The density of Sc2GaInO6 (P-3m1) should come to 5.123 g/cm³, within 0.010 g/cm³. Runs with PBEsol in VASP search for the biaxial strain in the (0001) plane that gives it. Runs are possible only at -2, -1, 0, +1 and +2 %.

A first run at 0 % yields 5.049 g/cm³. Stretching a crystal usually lowers its density. With the current value too low, the next setting is -2 %, which yields 5.192 g/cm³. A straight line through the last two runs reaches the target at about -1.0 %. The nearest available setting, -1 %, gives 5.119 g/cm³. The result is within tolerance, which ends the search after three runs.